This search aimed to find the strain along [0001] under uniaxial stress that brings the density of Co3PtSi4 (R3) to 8.45 g/cm³, within 0.01 g/cm³. All runs used PET-OMat-S in UPET. Calculations could be set up at -1, 0, +1 and +2 % and at no other settings.

Starting at 0 %, we obtained 8.51 g/cm³. Because stretching a crystal usually lowers its density and the last result was too high, the next setting followed directly: +2 %. Its run gave 8.45 g/cm³. This was close enough to 8.45 g/cm³, which ended the search after two runs.